I ran LDA in SIESTA to find the biaxial strain in the (100) plane at which InCuPI (I2_12_12_1) reaches a volume per atom of 25.522 Å³. The tolerance was 0.050 Å³. The runs are limited to -3, -1.5, 0, +1.5 and +3 %.

At 0 %, the first result is 25.804 Å³.

The current value is too high. The relevant fact here is that stretching a crystal usually gives it more volume. Following it, the next setting is -1.5 %. That run gives 25.544 Å³. That is close enough to the target of 25.522 Å³, and I stopped there.